Screening crystals of three elements for a chosen effective electron mass

We have 13 crystals of three elements, and we want the one whose effective electron mass comes to 0.99 mₑ, give or take 0.04 mₑ. Each candidate gets its own r2SCAN+D3(BJ) calculation in the unnamed code. We start from what earlier calculations tell us about the minimum direct gap of each candidate:

```
candidate          minimum direct gap (eV)
PaYO4 (I4_1/amd)                       3.4
Mo2TeS3 (Pmn2_1)                       1.3
H3CF (P2_1/c)                          7.8
Zn2Al2Se5 (P-3m1)                      1.0
LiPO2 (P3m1)                           2.6
AuC2N3 (Cmcm)                          2.5
Si3CO8 (C2/m)                          3.7
HfZnO3 (R-3)                           4.9
H16C11O2 (P-1)                         3.1
LuGaO3 (Imm2)                          4.0
GaIn2Se3 (P1)                          1.0
Ga3InTe4 (P3m1)                        0.9
LiAsI4 (C2/m)                          1.7
```

To choose the next candidate, we lean on earlier results for crystals of three elements, which show that those with a larger minimum direct gap mostly have a larger effective electron mass.

1. First up is Ga3InTe4, with an effective electron mass of 0.33 mₑ.
2. With the value below the target, PaYO4 is tried next for its larger minimum direct gap of 3.4 eV. The result is 2.07 mₑ.
3. Linearly, the last two results point to a minimum direct gap near 1.8 eV. The closest candidate still open is LiAsI4 at 1.7 eV, which gives 0.46 mₑ.
4. If we draw a straight line through the last two points, the target sits near a minimum direct gap of 2.3 eV. The nearest remaining candidate is AuC2N3, at 2.5 eV, which gives 0.27 mₑ.
5. With AuC2N3 we actually got further from the target, which the rule of thumb didn't predict. Clearly the minimum direct gap doesn't decide everything. As the result falls short of the target, H16C11O2, with a larger minimum direct gap of 3.1 eV, is calculated next and gives 1.01 mₑ.

That settles it: this is the crystal we were looking for, found after five runs.